Finding the thickness of a film with (10-10) faces that gives AlAs (wurtzite) a chosen minimum direct gap

We want to find the thickness of a film with (10-10) faces at which AlAs (wurtzite) has a minimum direct gap of 1.765 eV, within 0.005 eV. To find it, we use calculations with PBE+D3(BJ), carried out in SIESTA 5.4.2. Before these calculations, the structures had been relaxed with another method, LDA. Calculations are available only at the following settings: 3.4, 6.9, 10.3 and 13.8 Å.

A first run at 13.8 Å yields 1.750 eV. Since the first run already sat at one end of the range of settings and its value was too low, the remaining candidates all lie on one side of it. Of these, 10.3 Å comes next, and it gives 1.763 eV. This is within the tolerance of the target, so the search ends here.